The target is a volume per atom of 21.980 Å³ for Ta2W2TeSe7 (Cm), within 0.020 Å³. We calculate with r2SCAN+D3(BJ) in VASP to locate the strain along [001] under uniaxial stress that gives it. Runs are available at 0, +0.8, +1.6 and +2.4 % and at no other setting.

The first run, at +0.8 %, gives 22.035 Å³.

It is known that stretching a crystal usually gives it more volume. As the present result is too high, the search continues with 0 % and finds 21.946 Å³.

Settings 0 % and +0.8 % are neighbours, and their results enclose the target of 21.980 Å³. Neither result lies within the tolerance, so the search stops without a match. The nearest result belongs to 0 % (21.946 Å³), and a straight line between the two reaches 21.980 Å³ at roughly +0.31 %.